**Finding the strain along [0001] under uniaxial stress at which Ta2V2CrN5 (P3m1) reaches a target volume per atom**

Here the task is to tune the strain along [0001] under uniaxial stress until the volume per atom of Ta2V2CrN5 (P3m1) is 9.240 Å³, within 0.004 Å³. The runs are done with PBEsol in VASP 6.6.1. The available runs cover -0.5, 0, +0.5 and +1 %, and no other settings.

Our first run is at +1 %. The result is 9.328 Å³. The current value is too high. We know that stretching a crystal usually gives it more volume. That points to 0 % as the next setting, and it gives 9.269 Å³. The linear estimate from the last two runs is about -0.49 %. Of the available settings, -0.5 % is nearest. It gives 9.240 Å³. That meets the target of 9.240 Å³ within the tolerance, and the search ends.

The table gives the complete set of runs described above, from first to last.

| strain (%) | volume per atom (Å³) |
|---|---|
| 1 | 9.328 |
| 0 | 9.269 |
| -0.5 | 9.240 |